An elastic constant C33 of 45.22 GPa is wanted, within 4.00 GPa. The candidates are 12 crystals that contain silver. Each is calculated in turn, with PET-MAD-S 1.6 in UPET. Values of volume per atom from earlier calculations are available for all candidates. They are shown here.

```
candidate    structure  volume per atom (Å³)
AlGaAg2O4        P-3m1                  11.5
BaAgAs        P6_3/mmc                  27.8
CdAg4Sb2          R-3m                  21.8
GaAg2BS4           I-4                  18.8
K2Ag2TeSe         P4mm                  28.2
YAgS2             R-3m                  21.5
Ag3Pt           I4/mmm                  16.7
Al2CuAgS4          I-4                  19.8
Al3CuAg           P3m1                  16.2
Ag5Cl4F         I4/mmm                  21.5
CaAg2S2          P-3m1                  20.9
Cs2TiAg2Se4   P4_2/mcm                  30.6
```

The choice is guided by earlier results for crystals that contain silver. In these, a larger volume per atom mostly went with a lower elastic constant C33.

For CaAg2S2, taken first, an elastic constant C33 of 84.33 GPa is found. The result is too high. A larger volume per atom is therefore sought. CdAg4Sb2 is chosen (21.8 Å³), and it gives 64.12 GPa. The value is too high. The next candidate, BaAgAs, has a larger volume per atom (27.8 Å³). For it, 76.20 GPa is obtained. Against the rule of thumb, BaAgAs led away from the target. Clearly, the volume per atom does not decide everything. Further candidates are tried. As the result exceeds the target, the next candidate should have a larger volume per atom. K2Ag2TeSe, at 28.2 Å³, is chosen and yields 43.90 GPa. The crystal sought has therefore been found.